Here I determine the pressure at which NbMoSeS3 (P3m1) reaches a density of 5.28 g/cm³, within 0.01 g/cm³, by calculation with r2SCAN+D3(BJ) in the unnamed plane-wave code. For the calculations, I am limited to 0, 0.5, 1, 1.5 and 2 GPa.

I start at 0 GPa, which gives 5.22 g/cm³. With the value too low, I use the fact that pressure raises the density and pick 1 GPa next. This gives 5.33 g/cm³. The straight line through the last two runs crosses the target at about 0.55 GPa. I therefore calculate at 0.5 GPa, the nearest setting, which yields 5.28 g/cm³. This satisfies the tolerance, so no further run is needed.